A target Young's modulus among crystals that contain niobium

The goal is to find, among 13 crystals that contain niobium, one with a Young's modulus of 232 GPa to within 10 GPa. We compute the Young's modulus candidate by candidate, using PET-MAD-S 1.6 in UPET 0.3.1. Here is the formation energy for every candidate, taken from earlier calculations:

| candidate | structure | formation energy (eV/atom) |
|---|---|---|
| Ta6NbC7 | R-3m | -0.73 |
| ZrHf3Nb4N8 | P-6m2 | -1.65 |
| Hf2NbC2N | P3m1 | -1.24 |
| ZrNb4C2N3 | R-3m | -1.05 |
| NbMo5 | P4/mmm | -0.04 |
| TiNb2MoS8 | Pm | -1.06 |
| NbPtRu2 | P4/mmm | -0.45 |
| NbZn2BAs4 | I-4 | -0.04 |
| Ta3Nb | Fm-3m | 0.00 |
| Ta2NbC3 | P-3m1 | -0.72 |
| NbMoN2 | Imm2 | -0.90 |
| NbMo2N3 | P6_322 | -0.74 |
| Hf2NbCN2 | Immm | -1.50 |

Because earlier results for crystals that contain niobium show a higher formation energy mostly paired with a lower Young's modulus, the formation energy guides which candidate to try.

We start with NbPtRu2, whose Young's modulus comes out as 369 GPa.

That is too high, so a crystal with a higher formation energy comes next: Ta3Nb, with a formation energy of 0.00 eV/atom. It gives 77 GPa.

The result lies below the target. The next candidate therefore has a lower formation energy, namely NbMo5 at -0.04 eV/atom, and gives 229 GPa.

Here we have it: this crystal is the one we wanted.